Among 11 films that contain germanium, one with an ionisation energy of 4.611 eV (tolerance 0.050 eV) is wanted. Candidates are calculated singly with PBE in VASP 6.6.1.

Previous calculations provide the mean nearest-neighbour distance of every candidate, as listed below.

| candidate | crystal structure | film | mean nearest-neighbour distance (Å) |
|---|---|---|---|
| Si4GeC(010) | Cm | 5.4 Å | 2.0547 |
| GeSnSb2Te5(010) | Cm | 6.2 Å | 2.8115 |
| GeSn2Pb(11-20) | P3m1 | 4.6 Å | 2.7353 |
| Si2GeSnC2(010) | Cm | 3.5 Å | 1.9366 |
| ScAuGe(110) | half-Heusler | 4.4 Å | 2.6550 |
| MgGeP2(110) | I-42d | 6.2 Å | 2.3508 |
| ZrGeTe4(110) | Cmc2_1 | 11.5 Å | 2.7473 |
| Ga2Ge2O7(001) | C2/c | 13.9 Å | 1.7788 |
| Zr2Pt2SiGe(11-20) | R3m | 8.7 Å | 2.5745 |
| CoIrSiGe(100) | P2_1 | 4.6 Å | 2.3143 |
| Si4GePb(11-20) | P3m1 | 8.1 Å | 2.4106 |

Previous results for films that contain germanium show mean nearest-neighbour distance and ionisation energy moving in opposite directions in most cases, with a larger mean nearest-neighbour distance usually paired with a lower ionisation energy. This guides the selection. Starting with Ga2Ge2O7(001), we obtain an ionisation energy of 7.346 eV. Too high. The next candidate, GeSnSb2Te5(010), has a larger mean nearest-neighbour distance of 2.8115 Å and gives 4.532 eV. Joining the last two results by a straight line gives a mean nearest-neighbour distance of about 2.7825 Å. ZrGeTe4(110), with 2.7473 Å, is nearest among those left and yields 4.717 eV. The search was aimed at 4.611 eV and is now closed without a result. Going by the results and the rule used to pick candidates, the mean nearest-neighbour distance should lie between 2.7473 Å and 2.8115 Å. No untried candidate sits in that interval. The best approach came from GeSnSb2Te5(010), with 4.532 eV.